## Identification of a crystal with a target shear modulus among crystals that contain selenium

Calculations with Stillinger-Weber in LAMMPS are used to search 13 crystals that contain selenium for one with a shear modulus of 30.42 GPa, within 0.50 GPa. Only one candidate is calculated at a time. The table below lists the volume per atom of the candidates, taken from earlier calculations.

| candidate | volume per atom (Å³) |
|---|---|
| Cd3Hg2SeS4 (I-4m2) | 25.532 |
| Zn5Te2Se3 (R3m) | 25.099 |
| Cd3Hg3Te3SeS2 (Cm) | 29.708 |
| Zn5SeS4 (Imm2) | 20.512 |
| Cd2Hg2TeSe3 (P3m1) | 29.307 |
| Zn6Te2SeS3 (P3m1) | 23.287 |
| Hg6Te2SeS3 (P3m1) | 28.143 |
| Cd4Hg2Se3S3 (P3m1) | 26.350 |
| Zn7HgSe8 (Pm) | 23.387 |
| Zn4TeSe3 (P-43m) | 24.306 |
| CdHg2Se2S (Cmc2_1) | 26.970 |
| Cd6Te2SeS3 (P3m1) | 28.105 |
| Zn7HgSeS7 (Pm) | 20.930 |

Earlier results for crystals that contain selenium show a tendency for a larger volume per atom to go with a lower shear modulus, and this tendency guides the search. The search is begun with Zn4TeSe3, for which 32.85 GPa is obtained. A value above the target calls for a crystal with a larger volume per atom. The choice falls on Cd3Hg2SeS4 (25.532 Å³), which yields 31.97 GPa. If the last two results are joined by a straight line, the target corresponds to a volume per atom of roughly 27.691 Å³. Among those not yet calculated, Cd6Te2SeS3 (28.105 Å³) is nearest, and the result is 28.67 GPa. Drawing a straight line through the two most recent results places the target near a volume per atom of 26.741 Å³. The candidate closest to this is CdHg2Se2S (26.970 Å³), which yields 24.61 GPa. Against expectation, CdHg2Se2S has taken the search further from the target. Thus the volume per atom alone does not decide the outcome, and further candidates must be tried. As the result is too low, Cd4Hg2Se3S3 is taken next, its volume per atom of 26.350 Å³ being smaller. The calculation gives 30.35 GPa. This result is within the tolerance of the target, so the search among the crystals is complete.